Here we look for the share of Ga replaced by In at which the mean nearest-neighbour distance of GaAlN2 (P3m1) equals 1.9218 Å, within 0.0020 Å, based on r2SCAN calculations in the unnamed plane-wave code. Runs are available only at the following settings: 0, 33.3, 66.7 and 100 %.

At 66.7 %, the starting point, the result is 1.9363 Å. Too high so far. To find out which way to move, a second run is done at 33.3 %, with a result of 1.9215 Å. That is within the tolerance, so the search ends here.